### Tuning the density of BN (wurtzite) by changing the share of N replaced by P

For BN (wurtzite), we looked for the share of N replaced by P at which the density was 3.333 g/cm³, give or take 0.020 g/cm³. We ran PBEsol in VASP at one setting after another. We restricted ourselves to 0, 25, 50, 75 and 100 %, because no calculations could be carried out at any other setting.

As a starting point we chose 0 %. The result was 3.501 g/cm³.

We had started at one end of the range, and the result there was already too high. Because no setting lay further out on that side, the search could only continue in the other direction. The next run used 25 % and returned 3.319 g/cm³.

The value lay within the tolerance, and the search was complete after two runs.